At which pressure does Ag6AsPS6 (R3) attain a lattice parameter a of 10.5233 Å, within 0.0030 Å? r2SCAN+D3(BJ) calculations in VASP address this. Runs are available at 0, 0.5, 1 and 1.5 GPa and at no intermediate values.

The first run, at 0 GPa, gives 10.5613 Å. At this stage the result is too high. It is known that pressure usually shortens the lattice parameters. The search therefore moves to 0.5 GPa, which yields 10.5453 Å. A straight line through the last two runs reaches the target near 1.19 GPa. The nearest available setting, 1 GPa, gives 10.5286 Å. Moving further in the same direction, we run at 1.5 GPa and obtain 10.5150 Å. Since neither 1 GPa nor 1.5 GPa gives a result within the tolerance, no setting is found, even though these neighbours bracket the target of 10.5233 Å. The closest is 1 GPa, at 10.5286 Å. By linear interpolation, the target corresponds to about 1.19 GPa.